Among 13 crystals of space group R3m that contain phosphorus, we calculate the volume per atom of one candidate at a time with PBE in GPAW 26.7.0, looking for one within 0.70 Å³ of 27.77 Å³.

The mean atomic mass of every candidate is already known:

| candidate | mean atomic mass (u) |
|---|---|
| B2PN | 16.7 |
| Ti2AlPd2P | 61.1 |
| GaInSbP | 84.3 |
| Fe3PO7 | 28.2 |
| InBAsP | 57.9 |
| SnPbSbP | 119.7 |
| AlGaSbP | 62.4 |
| Y2CdP2Br2 | 73.1 |
| Ti2AlPt2P | 90.6 |
| Y2HgP2Br2 | 85.7 |
| Al2PN | 24.7 |
| Y2ZnP2Br2 | 66.4 |
| CaHfPN | 65.9 |

Among crystals of space group R3m that contain phosphorus, a higher mean atomic mass has mostly gone together with a larger volume per atom in earlier results. That helps decide which candidate to try. Fe3PO7 goes first, and its volume per atom comes out at 12.31 Å³. Since the value falls short, we look for a higher mean atomic mass and choose Y2HgP2Br2, with 85.7 u. Its result is 30.31 Å³. A linear estimate from the last two results points to a mean atomic mass near 77.6 u. Of those still untested, Y2CdP2Br2 is closest at 73.1 u, and it comes out at 29.91 Å³. The result is above the target, so we turn to a crystal with a lower mean atomic mass, namely CaHfPN (65.9 u), which gives 16.73 Å³. The last two results, joined by a straight line, reach the target at a mean atomic mass of about 71.9 u. Among the remaining crystals, Y2ZnP2Br2 is nearest with 66.4 u, giving 28.09 Å³. That matches the target of 27.77 Å³, so this crystal is the one the search was after.